In this exercise, the maximum zone-centre phonon frequency without LO shift of 11 crystals that contain nickel is calculated one at a time with SevenNet-l3i5 in SevenNet until one comes within 7.0 cm⁻¹ of 383.8 cm⁻¹. Known in advance is the mean atomic mass of each candidate, as listed here:

```
candidate,structure,mean atomic mass (u)
Ta2Al8NiCu,P4/mmm,58
CoNiSiGe,Pmc2_1,55
Fe3NiSb4,P2/m,89
CoNiCu4,R-3m,62
ScVNi2,P4/mmm,53
NiRu3Si3Ge,Pm,65
HfCo5NiGe6,Cmm2,74
Mn2Ni4HgSi,R-3m,72
CoNiPt,P3m1,104
NiCu2Ir,P4mm,95
AlNi4Si,P-6m2,48
```

In earlier results for crystals that contain nickel, crystals with a higher mean atomic mass mostly show a lower maximum zone-centre phonon frequency without LO shift. That is the rule used here to select candidates.

The first candidate is ScVNi2, with a maximum zone-centre phonon frequency without LO shift of 272.6 cm⁻¹. With the value below the target, AlNi4Si is chosen for its lower mean atomic mass of 48 u. It yields 381.6 cm⁻¹. Here the search ends, since this is the crystal we wanted.